**Progress report: strain along [111] under uniaxial stress and the density of MnGa4 (Im-3m)**

My target is a density of 6.27 g/cm³ for MnGa4 (Im-3m), with a tolerance of 0.01 g/cm³. I vary the strain along [111] under uniaxial stress and calculate each setting with SevenNet-0 in SevenNet 0.13.0. I can only run calculations at the following settings: -3, -1.5, 0, +1.5 and +3 %.

I started at 0 %, which gives 6.30 g/cm³. The value so far was too high. Since stretching a crystal usually lowers its density, I moved to +1.5 %, on the side this points to, and obtained 6.27 g/cm³. That is close enough to the target of 6.27 g/cm³, and the search ends here.